This search looks for the biaxial strain in the (0001) plane that gives Hg4Se3S (P3m1) a mean nearest-neighbour distance of 2.600 Å, within 0.002 Å. All runs use PET-OMAD-S in UPET 0.3.1. The available settings are -2.4, -1.2, 0, +1.2 and +2.4 %. No others can be run.

At 0 %, the first calculation gives 2.611 Å. The result is too high. From physics, stretching a crystal usually moves its atoms apart. That points to -1.2 % as the next setting. -1.2 % gives 2.601 Å. This is within the tolerance. The search ends here.